### Finding the thickness of a film with (110) faces that gives BN (zinc blende) a chosen ionisation energy

At which thickness of a film with (110) faces does the ionisation energy of BN (zinc blende) come to 6.695 eV, within 0.009 eV? The following runs with PBEsol in Quantum ESPRESSO 7.5 settle this. The workflow can run calculations only at 5.1, 6.4, 7.6 and 8.9 Å.

The first run, at 7.6 Å, gives 6.621 eV.

That falls short of the target. To learn which way to move, we run a second calculation at 6.4 Å and obtain 6.565 eV.

Moving that way made things worse, so the next run is at 8.9 Å, on the opposite side. It yields 6.696 eV.

The result is within the tolerance, which ends the search.